Finding the share of Ru replaced by Pt that gives PdRuSi (P-62m) its target lattice parameter c

Task for PdRuSi (P-62m): tune the share of Ru replaced by Pt until the lattice parameter c hits 3.590 Å, within 0.004 Å. All runs use MACE-MPA-0 in MACE. The setup allows runs at 0, 33.3, 66.7 and 100 % and at no other settings.

At 100 % the calculation returns 3.677 Å. The value from the first run, at an end of the range, is too high. The search therefore continues on the remaining side with 33.3 %, and the result is 3.614 Å. Drawing a straight line through the last two points puts the target near 8 %. At 0 %, the nearest option, we obtain 3.591 Å. The result falls within the tolerance, and the search ends.